Calculations with MACE-MPA-0 in MACE are used to determine the pressure at which ScBP2 (P-3m1) has a mean nearest-neighbour distance of 2.223 Å, within 0.002 Å. Calculations are available only at 0, 2.5, 5 and 7.5 GPa, so the question can be answered only for these settings.

The search begins at 0 GPa, where the result is 2.250 Å. It is known that pressure usually brings the atoms closer together. With the current value too high, the search therefore continues at 2.5 GPa, where the result is 2.236 Å. Drawing a straight line through the two most recent results puts the target near 4.8 GPa. The closest setting that can be used, 5 GPa, yields 2.223 Å. This lies within the tolerance, and the search ends.